Searching among crystals of space group Pmm2 for a crystal with a chosen volume per atom

This search looks among 12 crystals of space group Pmm2 for a volume per atom of 22.597 Å³ within 0.500 Å³. Each candidate is calculated in turn with rev-vdW-DF2 in VASP.

The mean atomic mass is already known for each candidate and is listed below.

```json
[
  {"candidate": "Cr2TeI2O", "mean atomic mass (u)": 83.57},
  {"candidate": "AlFeAs2O6", "mean atomic mass (u)": 32.87},
  {"candidate": "NbPb2BiO6", "mean atomic mass (u)": 81.23},
  {"candidate": "GeSn3C4", "mean atomic mass (u)": 59.60},
  {"candidate": "NiBiSO2", "mean atomic mass (u)": 66.35},
  {"candidate": "Ge4Se3S", "mean atomic mass (u)": 69.94},
  {"candidate": "AlFeCl2O2", "mean atomic mass (u)": 30.95},
  {"candidate": "WMoTe3Se", "mean atomic mass (u)": 123.59},
  {"candidate": "Si2GeC", "mean atomic mass (u)": 35.20},
  {"candidate": "Cr2SeI2O", "mean atomic mass (u)": 75.46},
  {"candidate": "Sc3B5N8", "mean atomic mass (u)": 18.81},
  {"candidate": "ReW2MoTe8", "mean atomic mass (u)": 139.22}
]
```

Among crystals of space group Pmm2, a higher mean atomic mass has mostly gone with a larger volume per atom in earlier results, and the choice here follows this.

Starting with NiBiSO2, the calculation gives 13.732 Å³. Too low. Next is WMoTe3Se, whose mean atomic mass of 123.59 u is higher, with a result of 24.245 Å³. Since the result is too high, Cr2TeI2O is chosen next for its lower mean atomic mass of 83.57 u, and it gives 25.285 Å³. This moved away from the target. Clearly mean atomic mass is not the only factor, as Cr2TeI2O shows, and the search continues. Since the result is above the target, Ge4Se3S is chosen next for its lower mean atomic mass of 69.94 u. Its result is 22.299 Å³. After four runs, Ge4Se3S gives 22.299 Å³, which is close enough to 22.597 Å³.